I want to find the pressure at which the Young's modulus of BN (zinc blende) reaches 925.7 GPa, within 5.0 GPa, using PBEsol calculations in VASP. Runs are possible at 0, 5, 10 and 20 GPa and at no other setting.

I started at 5 GPa and got 899.8 GPa. Too low. With a single point I cannot tell the direction, so I tried 20 GPa as well and got 967.8 GPa. The linear estimate from the last two runs is about 10.7 GPa. I used 10 GPa, the closest setting, and got 923.3 GPa. That meets the target: 10 GPa gives 923.3 GPa, after three runs in total.

Below is each run I described above, listed in the order of running.

```
pressure (GPa)	Young's modulus (GPa)
5	899.8
20	967.8
10	923.3
```